Using UPET 0.3.1 at the PET-OMAD-S level, we calculate the bulk modulus of 15 crystals of three elements one at a time until a value of 223 GPa, within 10 GPa, is found. For each candidate, the mean nearest-neighbour distance is already available from earlier calculations and is reported below.

```
candidate	structure	mean nearest-neighbour distance (Å)
Nb6C5N	P-31m	2.21
Zn2Al5Cu3	Cm	2.48
KHgBr3	cubic perovskite	2.98
ZrAlC2	P4/mmm	2.22
Ta2VN3	P-6	2.05
GaAlN2	I-42d	1.91
NaYO2	R-3m	2.34
Ti3NbH8	Pm-3m	1.90
Pt2BrN	P-4m2	2.16
Ni3Pb2Se2	R-3m	2.44
LiMgSb	half-Heusler	2.86
Ta6CN2	P312	2.15
Ge3SnS4	Cm	2.43
NaSnN	P6_3mc	2.30
ReMoO6	P4mm	1.86
```

The choice of candidates is guided by the observation, from earlier results for crystals of three elements, that a larger mean nearest-neighbour distance tends to coincide with a lower bulk modulus.

For the first candidate, GaAlN2, the calculated bulk modulus is 188 GPa. With the value too low, a smaller mean nearest-neighbour distance is sought, and ReMoO6 (1.86 Å) is selected. It returns 223 GPa. The target is reproduced within the tolerance, and this crystal is accordingly selected.